**Finding the biaxial strain in the (001) plane that gives AlInAs2 (P-4m2) the right minimum direct gap**

The aim here is to find the biaxial strain in the (001) plane at which the minimum direct gap of AlInAs2 (P-4m2) reaches 1.96 eV, within 0.01 eV. Calculations with TASK in GPAW 26.7.0 provide the answer. The structures themselves were not optimized in this step but had already been relaxed with PBEsol. Because runs can only be performed at -1, 0, +1 and +2 %, the question comes down to choosing among these settings.

The first run, at 0 %, gives 1.99 eV. The result lies above the target. To find out which way to go, a second run is made at +2 %, and it gives 1.93 eV. A linear estimate from the last two runs points to roughly +1.0 %, so the next run uses the nearest available setting, +1 %, and yields 1.96 eV. With that, the target of 1.96 eV is met within the tolerance, and three runs turned out to be enough.

The following table brings all of the runs together, keeping the order in which they were done.

```
strain (%)  minimum direct gap (eV)
0                              1.99
2                              1.93
1                              1.96
```